## A search over the biaxial strain in the (0001) plane for a target density of TiCrN2 (P-3m1)

I ask at which biaxial strain in the (0001) plane the density of TiCrN2 (P-3m1) reaches 6.01 g/cm³, within 0.01 g/cm³, and answer this with PBEsol calculations in VASP. Only the settings -1, -0.5, 0, +0.5 and +1 % could be computed, so the answer has to be chosen from among them.

The initial run at 0 % gives a value of 5.97 g/cm³. At this point my result was too low. It is known that stretching a crystal usually lowers its density, so the next setting I chose was -0.5 %, and it yielded 6.01 g/cm³. This matches the target of 6.01 g/cm³ within the tolerance, so I stopped the search after two runs.